**Which of the crystals of space group Pmmn has the wanted formation energy**

The target is a formation energy of -0.357 eV/atom, within 0.040 eV/atom. The candidates are 10 crystals of space group Pmmn. They are calculated one after the other with PBE in Quantum ESPRESSO 7.5. Already known for all candidates is the mean atomic mass, listed here:

| candidate | mean atomic mass (u) |
|---|---|
| HfTiGe2 | 93 |
| Pd4SiPb | 110 |
| ZrTaSi2 | 82 |
| HfTiSi2 | 71 |
| HfNbC2 | 74 |
| CaTi2O5 | 27 |
| Hf2CN | 96 |
| Ag3Sn | 111 |
| HfTiC2 | 63 |
| ScInN2 | 47 |

Among crystals of space group Pmmn, those with a higher mean atomic mass mostly have a higher formation energy. We use this trend to choose the next candidate. First comes Ag3Sn. The calculated formation energy is -0.023 eV/atom. The result is above the target, so we pick a crystal with a lower mean atomic mass. This is Hf2CN, with 96 u. It yields -1.420 eV/atom. Drawing a straight line through the last two points gives a mean atomic mass near 107 u. Pd4SiPb, at 110 u, is the nearest remaining choice. It yields -0.352 eV/atom. This crystal is the one we were looking for. The search ends after three runs.